Question: at which biaxial strain in the (001) plane does the band gap of BeGa2O4 (P2_1/m) reach 3.396 eV, within 0.020 eV? Answered by calculations with r2SCAN in the unnamed plane-wave code. Only the settings 0, +1.2, +2.4 and +3.6 % are available for calculation.

First run, at 0 %: 3.482 eV. Since the first run already sat at an end of the range and came out too high, every remaining candidate lies on one side of it. Next: +1.2 %. Result: 3.397 eV. That meets the target of 3.396 eV within the tolerance, so no further run is needed.